The task is to find, among 10 crystals of space group Pm-3m, one with a Young's modulus of 208.9 GPa, to within 20.0 GPa. Each candidate needs its own PBEsol calculation in Quantum ESPRESSO.

Earlier calculations give the mean nearest-neighbour distance for every candidate. We collect these values in the following table.

| candidate | mean nearest-neighbour distance (Å) |
|---|---|
| Sc3InN4 | 2.26 |
| HfTa3C4 | 2.24 |
| Zr3TaC4 | 2.30 |
| MgPb3Se4 | 2.99 |
| Ca3AuN | 2.58 |
| Sc3InN | 2.39 |
| Pb4TeS3 | 3.03 |
| Sc4SbP3 | 2.70 |
| RbK3Br4 | 3.31 |
| Sr3PCl3 | 2.98 |

Past results for crystals of space group Pm-3m guide the search. In these crystals a larger mean nearest-neighbour distance mostly means a lower Young's modulus.

1. You start with Sr3PCl3, which gives 58.5 GPa.
2. The value is too low. Next is Sc4SbP3, whose mean nearest-neighbour distance of 2.70 Å is smaller, and the result is 143.2 GPa.
3. The last two points suggest, on a straight line, a mean nearest-neighbour distance of roughly 2.48 Å. Among the remaining crystals Sc3InN is closest, at 2.39 Å. Its result is 213.4 GPa.

That matches the target of 208.9 GPa, and the search ends after three runs.